To identify, among 11 crystals that contain titanium, a crystal with a volume per atom of 9.116 Å³ to within 0.300 Å³, r2SCAN calculations in GPAW 26.7.0 are carried out for one candidate after another. Each candidate's mean atomic mass is known from the outset and appears in the table that follows.

```
candidate    structure  mean atomic mass (u)
TiPbSe3           P4mm                  98.4
TiAlN2          P4/nmm                  25.7
Ti2VMoSi8         C222                  38.9
TiTaRu2         P4/mmm                 107.7
TiTa2Nb2Ru5     P4/mmm                 110.1
Hf2Ti3N5          C2/m                  57.1
BaSrTi2O6        Fm-3m                  41.7
TiTaCN          P4/mmm                  63.7
TiCd         CsCl type                  80.1
Hf3TiNb2N6       P-3m1                  71.1
TiGe4SnO12          C2                  36.1
```

Earlier results for crystals that contain titanium show that those with a higher mean atomic mass mostly have a larger volume per atom, and this guides the choice of candidate.

1. The calculation for TiTaRu2, the first candidate, yields 15.100 Å³.
2. The value lies above the target, and Hf3TiNb2N6, whose mean atomic mass of 71.1 u is lower, is tried next. The result is 11.021 Å³.
3. The two most recent results, taken as lying on a straight line, indicate a mean atomic mass of approximately 54.0 u. Hf2Ti3N5, with 57.1 u, is closest to this and yields 10.492 Å³.
4. The next candidate, Ti2VMoSi8, has a lower mean atomic mass, namely 38.9 u, since the last result was too high. Its value is 13.488 Å³.
5. The result for Ti2VMoSi8 has moved away from the target, contrary to the rule of thumb, so the mean atomic mass is evidently not all that matters. The search continues nonetheless. Being too high, the result points towards a lower mean atomic mass. The choice falls on TiAlN2 (25.7 u), which gives 8.973 Å³.

This is the crystal that was looked for, and no further candidates need be examined.